To find which of 11 crystals of two elements has a density of 4.387 g/cm³ within 0.300 g/cm³, I calculated the candidates one by one with PBEsol in the unnamed code.

The mean atomic mass of each candidate is already known and is listed in the following table.

```json
[
  {"candidate": "AlSb (Immm)", "mean atomic mass (u)": 74.37},
  {"candidate": "LiGe (Immm)", "mean atomic mass (u)": 39.78},
  {"candidate": "ZnAs2 (I4_122)", "mean atomic mass (u)": 71.74},
  {"candidate": "AgC6 (P6/mmm)", "mean atomic mass (u)": 25.71},
  {"candidate": "LaGa (Cmcm)", "mean atomic mass (u)": 104.32},
  {"candidate": "WB2 (P6_3/mmc)", "mean atomic mass (u)": 68.49},
  {"candidate": "NbCo3 (Cu3Au type)", "mean atomic mass (u)": 67.43},
  {"candidate": "GaCu2 (I4/mmm)", "mean atomic mass (u)": 65.61},
  {"candidate": "TiMo8 (I4/mmm)", "mean atomic mass (u)": 90.61},
  {"candidate": "Al3In (P-6m2)", "mean atomic mass (u)": 48.94},
  {"candidate": "MgAg3 (P6_3/mmc)", "mean atomic mass (u)": 86.98}
]
```

In earlier results for crystals of two elements, the ones whose mean atomic mass is higher mostly have a density that is higher. This trend, which I apply only within crystals of two elements, guided the choice. The first candidate is MgAg3, whose density comes out as 8.508 g/cm³. Since the result exceeds the target, the next candidate has a lower mean atomic mass. I took Al3In (48.94 u) and obtained 4.334 g/cm³. That is within the tolerance of the target, and I stopped the search at this crystal.